**Biaxial strain in the (001) plane as a control on the minimum direct gap of AlGaInP3 (Imm2)**

Which biaxial strain in the (001) plane gives AlGaInP3 (Imm2) a minimum direct gap of 1.11 eV, within 0.01 eV? We answer this with PBE calculations in CP2K. We restrict the search to 0, +1, +2 and +3 %, since these are the only settings at which a run is possible.

We start with 0 % and obtain 1.32 eV. Our first choice is the setting at one end of the range, and the result is too high. Only one side is left to search. We continue with +1 %, which gives 1.27 eV. That brings us closer without reaching the target. We go further, to +2 %, which gives 1.22 eV. The value approaches the target but does not reach it. At +3 %, further along, we get 1.11 eV. This result meets the target within the tolerance, and the search ends.